### Search among films that contain ruthenium for a given maximum atomic spin moment

Sought: which of 11 films that contain ruthenium has a maximum atomic spin moment of 1.3 μB, within 0.1 μB. The maximum atomic spin moment is calculated with LDA in SIESTA, one candidate at a time. Structures were relaxed beforehand with PBEsol, not with the method used here. Known density of states near the Fermi level of the candidates, from previous calculations:

```
candidate        crystal structure                    film  DOS within 0.2 eV of the Fermi level (states/eV per atom)
Al2CoRu(110)                P4/mmm                   4.1 Å                                                       1.42
Co2Ru(100)                       –  9 Å, Co at the surface                                                       1.36
CoRu3Mo3(11-20)                R3m                   6.7 Å                                                       1.21
CoRh2Ru(001)                     –  8 Å, Ru at the surface                                                       1.56
CoRu(11-20)                   R-3m                   7.7 Å                                                       1.62
AlCo3Ru2(100)                    –  9 Å, Al at the surface                                                       1.30
CoRuSi2(001)                  P2_1                  13.7 Å                                                       0.59
CoRuSiGe(001)                 P2_1                  14.1 Å                                                       0.84
NiCu3Ru(110)                  I4mm                   7.1 Å                                                       1.17
TiTaCoRu(110)                 P4mm                   8.6 Å                                                       0.94
CoRu3(001)                    C2/m                  13.7 Å                                                       1.35
```

Previous results for films that contain ruthenium indicate that a higher density of states near the Fermi level mostly comes with a larger maximum atomic spin moment. Candidates were chosen with this in mind. The search starts with CoRuSiGe(001), for which a maximum atomic spin moment of 0.5 μB is obtained. To bring the result up, Al2CoRu(110) is calculated next, with a higher density of states near the Fermi level of 1.42 states/eV per atom. It gives 0.8 μB. The value lies below the target. A higher density of states near the Fermi level is therefore sought, and CoRu(11-20), at 1.62 states/eV per atom, gives 1.3 μB. With this, a crystal matching the target of 1.3 μB is identified. The search ends here.